The aim was to find, among 15 crystals that contain tin, one whose effective hole mass is 1.9 mₑ to within 0.1 mₑ. I used PBE in GPAW and calculated one candidate at a time. Earlier calculations give the band gap of all candidates, as listed below.

```
candidate       structure  band gap (eV)
SiSn2PbO8              C2          0.449
HfSi2Ge2Sn3O16       Pmm2          1.485
NaSnBr2Cl          P4/mmm          0.466
TiSnSe4               I-4          0.546
SiGe2SnO8              P1          2.935
SrTi2SnO6            P4mm          1.172
Si14GeSn             Amm2          0.434
Rb2Sn2O3             R-3m          1.228
CsSnPbBr5            Fmmm          2.537
K2SnPbCl6          P4/mmm          1.333
Ti5SnN8              R-3m          0.765
RbSnIBr2           P4/mmm          0.326
SiSn2CO8               C2          2.449
MoSnPbO6             P312          0.908
Mg3Sn2PbSe3S3          Cm          0.568
```

I relied on a trend seen in earlier results for crystals that contain tin: where the band gap is larger, the effective hole mass is mostly larger as well.

I started with Si14GeSn, which gives 0.2 mₑ.

Since the result is too low, the next candidate has a larger band gap. I chose K2SnPbCl6 (1.333 eV), which gives 0.1 mₑ.

The result for K2SnPbCl6 moved away from the target, against the rule of thumb, so the band gap is not all that counts. I continue the search. Since the result is too low, the next candidate has a larger band gap. I chose CsSnPbBr5 (2.537 eV), which gives 1.8 mₑ.

So this is the crystal that the search was meant to find, reached after three runs.